### A crystal with a chosen maximum zone-centre phonon frequency without LO shift among crystals that contain arsenic

For 11 crystals that contain arsenic I look for a maximum zone-centre phonon frequency without LO shift of 232 cm⁻¹, allowing 20 cm⁻¹. The maximum zone-centre phonon frequency without LO shift is calculated in UPET with PET-OMAD-S, one candidate after another. For each candidate, the table gives its mean nearest-neighbour distance from earlier calculations.

| candidate | structure | mean nearest-neighbour distance (Å) |
|---|---|---|
| Ni2AsP | P-6m2 | 2.353 |
| B2SbAs | R3m | 2.116 |
| AlInAs2 | R3m | 2.501 |
| Al2AsP | P2_13 | 2.374 |
| GaAl3As4 | P-43m | 2.458 |
| Al2B6AsP7 | P3m1 | 2.033 |
| Sc4Cu2AsPSe4 | C222 | 2.480 |
| MgCd5As4 | P-42m | 2.714 |
| Cu6AsP | P4/mmm | 2.538 |
| Al4As3P | Amm2 | 2.416 |
| CaRu2As2 | I4/mmm | 2.576 |

For crystals that contain arsenic, earlier results show that a lower maximum zone-centre phonon frequency without LO shift mostly comes with a larger mean nearest-neighbour distance. This guides my choice among the candidates.

A first calculation, for AlInAs2, gives a maximum zone-centre phonon frequency without LO shift of 341 cm⁻¹.

The value exceeds the target. Next comes MgCd5As4, with a larger mean nearest-neighbour distance of 2.714 Å, and it gives 241 cm⁻¹.

With this result the crystal matches the target, and I stop.